The transverse strain of Co2NiS4 (spinel) depends on the strain along [001] under uniaxial stress. Which strain along [001] under uniaxial stress gives -0.44 %, within 0.10 %? PET-OMat-S calculations in UPET are used to find out. Runs are available only at -3, -1.5, +1.5 and +3 %.

Starting at -3 % gives 1.06 %.

Current value: too high. It is known that a crystal that is stretched in one direction usually shrinks across it. That points to +1.5 %, which gives -0.46 %.

This is within the tolerance. The search ends.